For ScInO3 (P6_3/mmc), we look for the pressure giving a volume per atom of 13.34 Å³, accepting results within 0.02 Å³. The calculations use PET-OMat-S in UPET 0.3.1. No intermediate settings are available, as runs are limited to 0, 1.5, 3, 4.5 and 6 GPa.

A first calculation at 1.5 GPa returns 13.21 Å³. Because pressure lowers the volume per atom and the current value is too low, the workflow selects 0 GPa as the next setting. It returns 13.34 Å³. The result is close enough to 13.34 Å³, and the search stops here after two runs.